Which of the crystals of space group Im-3m that contain platinum has the desired formation energy?

Among 9 crystals of space group Im-3m that contain platinum, I looked for one with a formation energy of -0.35 eV/atom (within 0.02 eV/atom), calculating candidates one by one with PBE+U in VASP 6.6.1. From earlier calculations, the volume per atom is already available for all candidates:

| candidate | volume per atom (Å³) |
|---|---|
| Gd6Pt13Ge4 | 19.29 |
| Eu6Al4Pt13 | 19.99 |
| Gd4Ga12Pt | 19.34 |
| Gd6Al4Ag12Pt | 21.34 |
| Gd6Al4Pt13 | 19.17 |
| Gd6Ga4Pt13 | 19.31 |
| Gd3Ga2Pt6 | 19.97 |
| Eu6Ga4Pt13 | 20.14 |
| Eu4Ga12Pt | 20.77 |

Among crystals of space group Im-3m that contain platinum, a larger volume per atom has generally gone together with a higher formation energy in earlier results. The selection here is guided accordingly. The calculation for Gd6Pt13Ge4, the first candidate, gives -0.93 eV/atom. The value is too low. Moving to a larger volume per atom, the next candidate was Eu4Ga12Pt, with 20.77 Å³, and it gave -0.45 eV/atom. Draw a straight line through the last two points. It reaches the target at a volume per atom of roughly 21.08 Å³. Gd6Al4Ag12Pt, at 21.34 Å³, is the closest match left. It gives -0.36 eV/atom. The result agrees with -0.35 eV/atom, which identifies this crystal as the one sought.